For W3MoSe8 (P-6m2), we look for the biaxial strain in the (0001) plane that brings the volume per atom to 19.53 Å³, allowing a tolerance of 0.05 Å³. Each run is a calculation with PBE+D3(BJ) in VASP 6.6.1. It is worth stating the constraint explicitly: the only settings available for runs are -3, -2, -1 and 0 %.

Starting at -2 %, we find 19.20 Å³. The value so far is too low. Since stretching a crystal usually gives it more volume, the next setting should lie on the side this indicates, and so we take 0 %, which gives 19.84 Å³. The straight line through the two most recent results crosses the target close to -1.0 %. So we run at -1 %, the nearest setting, and get 19.52 Å³. With this the target of 19.53 Å³ is reached within the tolerance, and the search ends after three runs.